## Determination of the biaxial strain in the (001) plane that sets the minimum direct gap of SnSiO4 (Cmmm)

Calculations with HSE06 in VASP determine which biaxial strain in the (001) plane brings the minimum direct gap of SnSiO4 (Cmmm) to 4.11 eV, within 0.01 eV. The structures used here come from a prior relaxation with PBEsol. The settings at which a run can be performed are -1.5, -1, -0.5 and 0 %, and no intermediate values are available.

The first run, at 0 %, gives 4.02 eV.

Because the starting setting lies at the edge of the range and its result is too low, the remaining settings all lie on one side. Of these, -0.5 % is run next and yields 4.11 eV.

The result matches 4.11 eV within the tolerance. The search ends here.